### Search over biaxial strain in the (001) plane for the target minimum direct gap of ScAl2GaN4 (Pm)

This search looks for the biaxial strain in the (001) plane at which the minimum direct gap of ScAl2GaN4 (Pm) comes to 4.505 eV, within 0.009 eV, using HSE06 in VASP. Before these calculations, we relax all crystal structures with PBE. The available runs cover -1.6, -0.8, 0, +0.8 and +1.6 % and no other settings.

Starting at +0.8 %, the calculation gives 4.453 eV.

The first result falls short of the target, but one point does not fix the direction. A run at +1.6 % gives 4.394 eV.

A straight line through the two latest results meets the target near +0.09 %, so the next run uses 0 % and returns 4.503 eV.

This value falls within the tolerance, and the search concludes.

The table below gives each run in turn, in the order in which it was made.

```
strain (%)  minimum direct gap (eV)
0.8                           4.453
1.6                           4.394
0                             4.503
```